**Finding the pressure at which Ti (hcp) reaches a target transverse speed of sound**

Calculations with PBEsol in VASP are used to determine the pressure at which the transverse speed of sound of Ti (hcp) equals 2.986 km/s, within a tolerance of 0.009 km/s. Each run must use one of the following settings: 0, 5, 10 and 15 GPa.

The run at 0 GPa serves as a starting point and gives 3.074 km/s.

An initial value above the target, obtained at the limit of the range, left settings on only one side to try. Next was 10 GPa: 2.988 km/s. This result lies within the tolerance of the target, and the search ends here.